## Selecting from crystals of space group Cm by band gap

The task is to find, among 16 crystals of space group Cm, a crystal whose band gap is 5.649 eV, to within 0.100 eV. Each candidate is calculated in turn with HSE06@PBE in GPAW. The crystal structures were relaxed beforehand with PBEsol, a different method from the one used for these values. For each candidate we already know the mean atomic mass, as the following table shows.

| candidate | mean atomic mass (u) |
|---|---|
| Mg5HgTeSe4S | 66.47 |
| AlGaIn2S5O | 50.26 |
| AsP2N5 | 25.86 |
| Al3Ga3InSb7 | 89.80 |
| Mg6SbAs3 | 49.24 |
| AlInB3N5 | 24.43 |
| AlGa3P4 | 45.01 |
| Ga2InBN4 | 40.14 |
| Ge3Sn2Te4Se | 104.47 |
| Al2SiGeO7 | 24.24 |
| AlGa5In2N8 | 44.83 |
| Bi3SbTe3S3 | 122.77 |
| Mg4TeSe3 | 57.72 |
| Ga6P5N | 48.93 |
| CaGaTlN2 | 68.44 |
| In7As3P4 | 82.31 |

Since earlier results for crystals of space group Cm show that a higher mean atomic mass mostly goes with a smaller band gap, we can use the mean atomic mass to guide the choice.

The search starts with Mg4TeSe3, which gives 2.812 eV.

That is too low, so the next candidate should have a lower mean atomic mass: Al2SiGeO7, at 24.24 u. It gives 5.590 eV.

Since the result lies within the tolerance of the target, this is the crystal we were searching for.